### Solving for the biaxial strain in the (001) plane at which Na2PtO2 (Immm) reaches a target band gap

At which biaxial strain in the (001) plane does the band gap of Na2PtO2 (Immm) come to 1.448 eV, within 0.008 eV? We answer this with PBE calculations in VASP 6.6.1. The available settings are -2.4, -1.2, 0, +1.2 and +2.4 %. No others can be used.

The first run is at 0 %. It gives 1.397 eV.

Too low. A single run cannot show the direction. The next run is at +1.2 %. It yields 1.310 eV.

A linear estimate puts the target at about -0.7 %. The closest setting we can use is -1.2 %. This yields 1.428 eV.

The value moved toward the target but fell short of it. We go further, to -2.4 %. The result is 1.448 eV.

This matches the target of 1.448 eV within the tolerance. The search ends after four runs.

Each run described above appears once in the next table. The rows follow the order of the calculations.

| strain (%) | band gap (eV) |
|---|---|
| 0 | 1.397 |
| 1.2 | 1.310 |
| -1.2 | 1.428 |
| -2.4 | 1.448 |